# Finding among crystals of four elements a crystal with a given transverse speed of sound

The aim is to find, among 13 crystals of four elements, a crystal with a transverse speed of sound of 2.732 km/s, accepted within 0.040 km/s. Each candidate is calculated separately with Stillinger-Weber, using LAMMPS.

Before the search begins, the mean nearest-neighbour distance of each candidate is taken from earlier calculations and listed in the table that follows.

\begin{tabular}{lrr}
\hline
candidate & structure & mean nearest-neighbour distance (Å) \\
\hline
Zn3CdSe2S2 & Pm & 2.40 \\
ZnCd6HgSe8 & P1 & 2.57 \\
Cd6Te3Se2S & P3m1 & 2.65 \\
Zn2HgTe2Se & P3m1 & 2.58 \\
Zn2Cd3Hg3Se8 & Cmm2 & 2.54 \\
ZnHg3Se2S2 & Pm & 2.47 \\
Zn6Te4SeS & P3 & 2.49 \\
Cd6Te3Se2S & P31m & 2.63 \\
Zn5TeSeS3 & R3m & 2.40 \\
ZnHgTeS & P-4m2 & 2.52 \\
Zn4HgTeSe4 & Imm2 & 2.50 \\
Zn3CdTeS3 & P3m1 & 2.42 \\
Hg4TeSeS2 & P3m1 & 2.58 \\
\hline
\end{tabular}

The choice of candidates is guided by earlier results for crystals of four elements: there, a larger mean nearest-neighbour distance mostly comes with a lower transverse speed of sound.

The first candidate is Zn2HgTe2Se, with a calculated transverse speed of sound of 1.749 km/s. Because the value is too low, the search turns to Zn3CdSe2S2, which has a smaller mean nearest-neighbour distance (2.40 Å). The calculation gives 2.747 km/s. The search is complete after two runs, because this crystal matches the target within the tolerance.